The biaxial strain in the (001) plane is sought at which the strain normal to the plane of Ni2Pt2Si3Ge (Pm) comes to -1.00 %, to within 0.20 %. Runs use PET-OMat-S with UPET 0.3.1. The entries for this crystal cover -1.6, -0.8, +0.8 and +1.6 % and no other settings.

The first run, at +1.6 %, gives -1.73 %.

So far the value is too low. It is known that a crystal that is stretched in a plane usually gets thinner across it. Accordingly -0.8 % is tried next and yields 0.86 %.

By linear estimate from the last two runs, the target lies near +0.92 %. The run at +0.8 %, the closest setting available, gives -0.87 %.

This meets the target: at +0.8 % the result is -0.87 %, after three runs.